## A target minimum direct gap among crystals that contain arsenic

Among 14 crystals that contain arsenic, we look for a minimum direct gap of 0.9 eV, within 0.1 eV. Calculations with r2SCAN in VASP handle one candidate at a time. These calculations start from structures relaxed with PBE.

We already know the mean atomic mass of all candidates. Here it is:

| candidate | structure | mean atomic mass (u) |
|---|---|---|
| AlGaIn2As4 | Pmm2 | 78 |
| Al2Ga3As4P | R3m | 59 |
| Co2PbAs2H2O10 | C2/m | 37 |
| AlGa4As5 | R3m | 68 |
| Ga6AsP5 | Pmm2 | 54 |
| AlGa2SbAs2 | Cm | 73 |
| AlInSbAs | R3m | 85 |
| Zr2Fe2AsI | R3m | 83 |
| KAs4BrO6 | P6/mmm | 43 |
| AlIn2SbAs2 | I-4m2 | 88 |
| AlGa2InAs4 | Pm | 73 |
| Sr2BiAsO6 | I4/m | 56 |
| AlGa2SbAs2 | I-4m2 | 73 |
| Al3Ga4As4P3 | R3m | 54 |

Past calculations on crystals that contain arsenic point to a trend. A higher mean atomic mass mostly comes with a smaller minimum direct gap. This guides the choice of candidates. The search opens with Sr2BiAsO6. Its minimum direct gap is 2.8 eV. That is too high, so the next candidate should have a higher mean atomic mass. The choice is AlIn2SbAs2, whose mean atomic mass is 88 u. It gives 0.3 eV. A linear estimate from the last two results points to a mean atomic mass near 80 u. The closest remaining candidate is AlGaIn2As4, with 78 u. Its result is 0.5 eV. Drawing a straight line through the last two results suggests a mean atomic mass of about 58 u. Next is Al2Ga3As4P, which comes nearest with 59 u. It returns 1.1 eV. Following a straight line through the last two points leads to a mean atomic mass of about 65 u. Among the remaining crystals, AlGa4As5 is closest, at 68 u. It yields 0.8 eV. This crystal matches 0.9 eV closely enough. The search is over.